### Adjustment of pressure for a prescribed electron–phonon coupling constant of GaRu (CsCl type)

Sought: the pressure that gives GaRu (CsCl type) an electron–phonon coupling constant of 0.411, within 0.003. All runs were made with r2SCAN in the unnamed plane-wave code. No settings other than 0, 1.5, 3, 4.5 and 6 GPa were considered in the calculations.

First, a run at 0 GPa is performed, giving 0.495. A value that was too high was obtained in the first run, which used one of the two extreme settings. The remaining candidates all lay on one side, and 3 GPa was taken next. The result was 0.447.

The direction of the last step was correct, but the step was too small. A run at 6 GPa, further in the same direction, gives 0.412. The target 0.411 is thereby reached within the tolerance, and no further runs were made.

A complete record of the runs, arranged in the order in which they were made, is given in the table below.

| pressure (GPa) | electron–phonon coupling λ |
|---|---|
| 0 | 0.495 |
| 3 | 0.447 |
| 6 | 0.412 |